At which pressure does the mean nearest-neighbour distance of Os (hcp) reach 2.654 Å, within 0.001 Å? We answer this with a series of PET-OMAD-S calculations in UPET 0.3.1. Because the runs could be performed only at 0, 1.5, 3, 4.5 and 6 GPa, the search for the wanted value is restricted to these settings.

At 0 GPa, the initial run gives 2.668 Å.

The value so far was too high. Because pressure usually brings the atoms closer together, the next run used 3 GPa, which gave 2.661 Å.

The straight line through the two latest points crosses the target at about 6.0 GPa, and the nearest available setting, 6 GPa, yields 2.654 Å.

The result falls within the tolerance, which ends the search after three runs.